At which pressure does the lattice thermal conductivity at 300 K of Li2Se (antifluorite) reach 18.61 W/(m K), to within 1.00 W/(m K)? Calculations with PBEsol in GPAW can answer that. The calculations can only be run at a fixed set of settings: 0, 2, 4, 6 and 8 GPa.

The search opens at 2 GPa, with a result of 16.07 W/(m K). Too low, then. To learn which way the value moves, a second calculation at 6 GPa follows, and it yields 25.51 W/(m K). A straight line through the last two runs reaches the target at about 3.1 GPa. The nearest available setting is 4 GPa, which gives 20.90 W/(m K). No available setting hits the target. Between the neighbouring settings 2 GPa and 4 GPa, the results bracket 18.61 W/(m K) without either being close enough. Of the pair, 4 GPa comes nearest, at 20.90 W/(m K). Drawing a straight line between the two results suggests the target would be met at about 3.1 GPa.